The question here is which strain along [100] under uniaxial stress brings the mean nearest-neighbour distance of AlGaIn2SbAs3 (Cm) to 2.519 Å within 0.001 Å. It is answered with LDA calculations in CP2K 2026.2. At settings other than -4.5, -3, -1.5 and 0 %, no runs could be done.

At 0 %, the first calculation gives 2.527 Å. Up to this point the value was too high. It is known that stretching a crystal usually moves its atoms apart, so the search moved to −3 % and obtained 2.511 Å. A linear estimate based on the last two runs points to about −1.5 %. We therefore run at −1.5 %, the closest available setting, and obtain 2.519 Å. The difference from the target is within the tolerance, and the search was complete after three runs.